Using GPAW with TASK, we calculate the band gap of 11 crystals that contain silicon one by one until one comes to 1.687 eV, within 0.100 eV. The crystal structures had been relaxed with PBE before these calculations. The following table gives the known mean atomic mass for all candidates.

```
candidate,structure,mean atomic mass (u)
SiPbC2,P3m1,65
Si3SnO8,C2/m,28
TiSiO4,Cmmm,23
SrY2Si2,P4mm,64
Si3CO8,C2/m,19
SiC,P3m1,20
Zr2SiGeO8,Cmm2,34
SiC,P6_3mc,20
Ti2NiPtSi2,P-4m2,68
Si2Ge3Sn,Imm2,65
SiSn,C2/c,73
```

Candidates are chosen using a trend seen in earlier results for crystals that contain silicon. Those with a higher mean atomic mass mostly show a smaller band gap. The first candidate is SiPbC2, and its band gap comes out as 0.513 eV. Too low. The next choice is Zr2SiGeO8, whose mean atomic mass of 34 u is lower, and its result is 3.788 eV. Since the value is above the target, we turn to SrY2Si2, with a higher mean atomic mass of 64 u. It returns 0.580 eV. Status: no match found. The rule guiding the search, together with the results so far, puts the required mean atomic mass between 34 u and 64 u. None of the candidates not yet computed lies there. Closest result: SrY2Si2, with 0.580 eV.